The goal is to find, among 9 crystals that contain tungsten, a crystal with an elastic constant C33 of 618.9 GPa. A deviation of 20.0 GPa is accepted. The elastic constant C33 of each candidate is computed separately with PBEsol in the unnamed plane-wave code. Earlier calculations provide one volume per atom per candidate. The table lists these values.

| candidate | structure | volume per atom (Å³) |
|---|---|---|
| HfNb2WN4 | P-6m2 | 10.53 |
| Ti2TaW5 | I4/mmm | 15.77 |
| Ta2WN3 | P-6m2 | 10.43 |
| AlCu2W | P4/mmm | 12.99 |
| Li2WSiO6 | P4/m | 9.46 |
| VWN | P4/nmm | 10.87 |
| TiAlWMo | P4mm | 15.45 |
| TaWMoN3 | P3m1 | 10.21 |
| Al10WMo | P312 | 15.15 |

Earlier results for crystals that contain tungsten show that those with a larger volume per atom mostly have a lower elastic constant C33. This trend guides the choice of candidates. The calculation for Ta2WN3 comes first. It yields 767.5 GPa. This is too high. A crystal with a larger volume per atom is next: AlCu2W, with 12.99 Å³. It gives 205.3 GPa. The target is estimated at a volume per atom of about 11.11 Å³ by a straight line through the last two points, and VWN, with 10.87 Å³, is the closest remaining choice. It gives 529.2 GPa. This is too low. A crystal with a smaller volume per atom is next: HfNb2WN4, with 10.53 Å³. It gives 611.2 GPa. This matches the target of 618.9 GPa within the tolerance. It is the crystal that was sought.